Using r2SCAN in VASP 6.6.1, we vary the thickness of a film with (110) faces for CdSe (zinc blende) until its band gap comes to 1.788 eV, within 0.030 eV. Only the settings 4.4, 6.6, 8.8 and 11 Å are available for runs.

The search begins with a run at 11 Å, which gives 1.639 eV.
Starting from an extreme setting gave a value that is too low. That leaves settings on one side only, and the next run, with 6.6 Å, gives 1.866 eV.
Since the target falls between the runs at 6.6 Å and 11 Å, the next run is at 8.8 Å, in between. The result is 1.777 eV.
The result lies within the tolerance, and the search is done after three runs.